## Selecting from crystals of two elements by band gap

The task is to find, among 13 crystals of two elements, a crystal whose band gap is 3.976 eV to within 0.200 eV. Candidates are computed one by one with HSEsol in the unnamed plane-wave code. Before these calculations, the structures were relaxed using r2SCAN, which is not the method used for the values here. We already have the mean atomic mass for all candidates. These values are listed here.

```
candidate  structure  mean atomic mass (u)
Nb2O5           Pbam                 37.97
CdO         P4_2/mnm                 64.20
AuPt          P4/mmm                196.03
VIr3        P6_3/mmc                156.90
AlSb           I-4m2                 74.37
GeO2            Pbcn                 34.88
SnS2           I-42d                 60.94
Si3P4          Fd-3m                 29.74
Nb2Ni         I4/mcm                 81.50
Nb2O5           Pmmn                 37.97
Nb2O5         I4/mmm                 37.97
Ta2O5         I4/mmm                 63.13
VRh3        P6_3/mmc                 89.92
```

For crystals of two elements, previous results suggest that the band gap is mostly smaller where the mean atomic mass is higher. The choice is guided by this. We start with Ta2O5, whose band gap comes out as 3.050 eV. The value is below the target, so we turn to a crystal with a lower mean atomic mass. For Nb2O5 (Pbam), at 37.97 u, the result is 3.969 eV. So this crystal is the answer, matching 3.976 eV closely enough.